Selecting a crystal from the crystals that contain titanium by its band gap

Among 11 crystals that contain titanium, we searched for one with a band gap of 2.320 eV, within 0.100 eV, calculating one candidate at a time with the unnamed code at the LDA level. From earlier calculations, the mean nearest-neighbour distance is available for all candidates. These values are listed below.

```
candidate	mean nearest-neighbour distance (Å)
TiO2 (P4_2/nmc)	1.8778
BaCaTi2O6 (P4/mmm)	2.0757
TiPt3 (Cu3Au type)	2.7387
TiNbV2O8 (Imm2)	1.9021
Hf3TiO8 (P-4m2)	2.0083
Cs2TiI2BrCl3 (Cm)	2.7159
TiO2 (P3_121)	1.7917
La2TiVO6 (Fm-3m)	2.0727
HfTiTaN3 (P-3m1)	2.1531
HfTi2Pb3O9 (Cm)	2.0050
TiReS4 (P-6m2)	2.3804
```

Since earlier results for crystals that contain titanium show that a larger mean nearest-neighbour distance mostly goes with a smaller band gap, the candidates are chosen with this in mind.

1. The first candidate is TiReS4, with a calculated band gap of 0.000 eV.
2. As the result is too low, TiO2 (P3_121) was taken next because of its smaller mean nearest-neighbour distance, 1.7917 Å, and it gives 3.488 eV.
3. A linear estimate from the last two results places the target near a mean nearest-neighbour distance of 1.9888 Å. The closest remaining candidate is HfTi2Pb3O9, with 2.0050 Å. It gives 2.085 eV.
4. Since the result falls short of the target, we moved to a smaller mean nearest-neighbour distance and calculated TiNbV2O8 (1.9021 Å), obtaining 0.000 eV.
5. For TiNbV2O8, the result moved away from the target rather than toward it, indicating that more than the mean nearest-neighbour distance is at play. Being too low, this led us to a candidate with a smaller mean nearest-neighbour distance, namely TiO2 (P4_2/nmc) (1.8778 Å), for which the calculation gives 2.393 eV.

TiO2 (P4_2/nmc) reaches 2.393 eV and thus meets the target, after a total of five runs.